The elastic constant C12 of crystals with the rock-salt structure and the selection of a candidate

Calculations with CHGNet 0.3.0 in the chgnet package are used, one candidate at a time, to find which of 9 crystals with the rock-salt structure has an elastic constant C12 of 32 GPa to within 2 GPa.

Values of the mean nearest-neighbour distance, known from earlier calculations, are collected below for all candidates.

| candidate | mean nearest-neighbour distance (Å) |
|---|---|
| PbSe | 3.109 |
| MgSe | 2.749 |
| CdO | 2.390 |
| YBi | 3.174 |
| NaH | 2.413 |
| ZnO | 2.165 |
| PbTe | 3.287 |
| MgO | 2.128 |
| YP | 2.838 |

Within crystals with the rock-salt structure, earlier results show that the elastic constant C12 is mostly lower where the mean nearest-neighbour distance is larger. This tendency guides the selection.

Starting with YBi, the calculation gives 36 GPa.

Too high a result points to a larger mean nearest-neighbour distance, and PbTe, at 3.287 Å, is calculated next, yielding 32 GPa.

This crystal is therefore the one that was sought.